I am looking for a crystal among 10 crystals of space group P4/mmm whose mean nearest-neighbour distance is 2.46 Å, within 0.03 Å. Each candidate is calculated in turn with SevenNet-l3i5 in SevenNet.

Here is the mean atomic mass of each candidate, known beforehand.

| candidate | mean atomic mass (u) |
|---|---|
| Sr2TiNbO6 | 41 |
| La2Ti2SeO5 | 53 |
| LaGa2BiO6 | 58 |
| HfCoPt6 | 176 |
| CsRb | 109 |
| KScRu2O6 | 38 |
| Mn2CoNi | 57 |
| CoWSi4 | 59 |
| BaCaZr2O6 | 46 |
| KLaRu2O6 | 48 |

For crystals of space group P4/mmm, earlier results suggest that a higher mean atomic mass mostly goes with a larger mean nearest-neighbour distance, and the choice of candidates follows this.

The calculation for KScRu2O6, the first candidate, gives 2.09 Å. Since the value is too low, a higher mean atomic mass is needed. Mn2CoNi has 57 u and gives 2.47 Å. With this, the crystal that meets the target of 2.46 Å is found, and the search ends.